Finding the biaxial strain in the (001) plane that gives Sn (I4_1/amd) the wanted mean nearest-neighbour distance

For Sn (I4_1/amd), we look for the biaxial strain in the (001) plane at which the mean nearest-neighbour distance comes to 3.06 Å, allowing 0.01 Å either way. We use PET-OMAD-S in UPET for each calculation. We can only run the calculations at the following settings: 0, +0.8, +1.6 and +2.4 %. Values in between are not available.

The first run, at +0.8 %, gives 3.04 Å. The value so far is too low. Since stretching a crystal usually moves its atoms apart, the next run uses +2.4 %, and it gives 3.09 Å. A straight line through the last two runs reaches the target at about +1.44 %. The nearest setting available is +1.6 %, and it gives 3.06 Å. That is close enough to the target of 3.06 Å, so the search stops here after three runs.